Selecting from films that contain sulfur by ionisation energy

One at a time, 9 films that contain sulfur are calculated with PW91 in SIESTA 5.4.2 until one has an ionisation energy of 4.53 eV, within 0.06 eV. The structures were relaxed beforehand with PBE.

The table lists the band gap of each candidate from earlier calculations.

| candidate | crystal structure | film | band gap (eV) |
|---|---|---|---|
| Hf3As2S3(10-10) | P-62m | 6.2 Å | 0.2 |
| Zn5SeS4(11-20) | R3m | 5.8 Å | 2.6 |
| GaCuS2(100) | Pmn2_1 | 3.8 Å | 1.3 |
| Sn4PbTe2S3(11-20) | R3m | 8.6 Å | 1.0 |
| CaMg2Sn2S5(100) | I4/mmm | 4.0 Å | 2.2 |
| SrCaTeS(11-20) | R3m | 4.4 Å | 2.9 |
| Cd5Te2Se2S(11-20) | R3m | 6.7 Å | 1.6 |
| TiTl2As2S6(10-10) | P-3 | 17.2 Å | 1.1 |
| MgZn2SeS2(11-20) | P3m1 | 5.9 Å | 2.7 |

For films that contain sulfur, earlier results link a larger band gap to a higher ionisation energy in most cases, which guides the choice of candidate.

The first candidate is MgZn2SeS2(11-20), with an ionisation energy of 5.91 eV. The value is too high, so TiTl2As2S6(10-10) is tried next for its smaller band gap of 1.1 eV. It gives 5.37 eV. This is more than the target, which points toward a smaller band gap. Hf3As2S3(10-10), with 0.2 eV, gives 3.40 eV. The last two results, joined by a straight line, suggest a band gap of about 0.7 eV. Among the rest, Sn4PbTe2S3(11-20) (1.0 eV) is nearest. It gives 4.49 eV. This crystal is the one looked for, found after four runs.